Using VASP 6.6.1 with PBE, we determine the biaxial strain in the (0001) plane at which the density of BaTiO3 (R3m) comes to 5.92 g/cm³, allowing a tolerance of 0.02 g/cm³. Runs are limited to -2, -1, 0, +1 and +2 %, and no intermediate settings are available.

Starting at 0 %, we obtain 5.72 g/cm³. Physically, stretching a crystal usually lowers its density. As the value so far is too low, the next run was made with −2 %, which yields 5.92 g/cm³. The result is within the tolerance of the target value, so no further runs are needed.